Among 13 crystals that contain silicon, we seek one whose minimum direct gap is 2.83 eV within 0.10 eV, calculating candidates one by one with PBE in Elk 10.4.9. Geometries come from a separate, earlier relaxation with PBEsol. The mean atomic mass of each candidate is already known and listed below.

| candidate | mean atomic mass (u) |
|---|---|
| SiC (wurtzite) | 20 |
| Si2PbC3 (I-4m2) | 50 |
| ZnSiN2 (R-3m) | 30 |
| SiC (P3m1) | 20 |
| SiGe (P3m1) | 50 |
| SiSnC2 (P3m1) | 43 |
| Si3GeSn2 (I-4m2) | 66 |
| TiSi2C3 (I-4m2) | 23 |
| SiC (zinc blende) | 20 |
| Mg2Si (antifluorite) | 26 |
| SiGe (I-4m2) | 50 |
| HfSi2SnO8 (Immm) | 40 |
| Si3SnC4 (Amm2) | 31 |

Within crystals that contain silicon, those with a higher mean atomic mass have mostly shown a smaller minimum direct gap in earlier results, and the selection follows this rule.

1. HfSi2SnO8 comes first and gives 2.59 eV.
2. Since the result falls short of the target, the next choice is ZnSiN2, whose mean atomic mass of 30 u is lower. It yields 2.87 eV.

This is the crystal sought, and the search ends.